One candidate at a time, calculations with PET-OMAD-S in UPET 0.3.1 determine the elastic constant C12 until one of 11 crystals with the wurtzite structure gives 55 GPa within 3 GPa. Each candidate already has a calculated mean nearest-neighbour distance from earlier work, listed here:

```
candidate,mean nearest-neighbour distance (Å)
BeS,2.0952
HgTe,2.8221
CuI,2.5741
LiI,2.7413
LiF,1.8642
ZnSe,2.4393
ZnTe,2.6292
CdO,2.1864
InSb,2.8199
ZnS,2.3191
ZnO,1.9703
```

The search relies on a trend from earlier results for crystals with the wurtzite structure: where the mean nearest-neighbour distance is larger, the elastic constant C12 is mostly lower.

A calculation for ZnO, the first candidate, gives an elastic constant C12 of 123 GPa. The result exceeds the target. The search moves to a larger mean nearest-neighbour distance and takes LiI (2.7413 Å), which gives 13 GPa. The last two results, joined by a straight line, point to a mean nearest-neighbour distance of about 2.4469 Å. ZnSe (2.4393 Å) lies nearest and gives 49 GPa. A straight line through the last two results puts the target at a mean nearest-neighbour distance of about 2.3890 Å. Among the remaining candidates, ZnS comes nearest (2.3191 Å) and gives 56 GPa. The crystal therefore fits the target, which ends the search.